For Fe5Co2Ni2Pd (P4/mmm), the question was at which pressure its lattice parameter a would equal 2.98 Å, to within 0.01 Å. Runs with PET-OMat-S in UPET 0.3.1 were made to answer it. Only the settings 0, 2, 4 and 6 GPa were available for the runs.

A first run was made at 4 GPa and gave 2.94 Å.

The result up to this point had been too low. As pressure usually shortens the lattice parameters, 0 GPa lay on the side that should correct this, and it gave 2.98 Å.

The search was complete after two runs, with 2.98 Å at 0 GPa meeting the target of 2.98 Å.